**Which share of Se replaced by S gives GeSe (single layer) the required lattice parameter a**

We search for the share of Se replaced by S that brings the lattice parameter a of GeSe (single layer) to 3.771 Å within 0.010 Å, using PET-OMAD-S in UPET. We can run calculations only at 0, 25, 50 and 75 %.

Starting at 0 %, the result is 3.884 Å. The search opens at the extreme end of the range, and the result there is too high. That leaves settings on one side only. We run 50 % next and obtain 3.804 Å. The linear estimate from the last two runs puts the target near 71 %. We run the closest setting, 75 %, and get 3.751 Å. No setting meets the tolerance. The target of 3.771 Å lies between the results for the neighbouring settings 50 % and 75 %, but neither result comes close enough. The nearer one is 75 %, with 3.751 Å, and a straight line between the two results reaches the target at about 66 %.